**Locating the pressure that yields a desired change in volume per atom for Na4Br3Cl (Pm-3m)**

Using Quantum ESPRESSO 7.5 with PBEsol, we search for the pressure that brings the change in volume per atom of Na4Br3Cl (Pm-3m) to -3.9 % within 0.3 %. The accessible settings are restricted to 0.5, 1, 1.5 and 2 GPa.

The first run, at 0.5 GPa, gives -2.1 %. The first run used a setting at one end of the available range and gave a value above the target, so only settings on one side remain. The next run, at 1.5 GPa, gives -5.7 %.

From a straight line through the last two runs, the target lies near 1.00 GPa. Running at the nearest setting, 1 GPa, yields -4.0 %. The search is complete after three runs, since this value matches the target within the tolerance.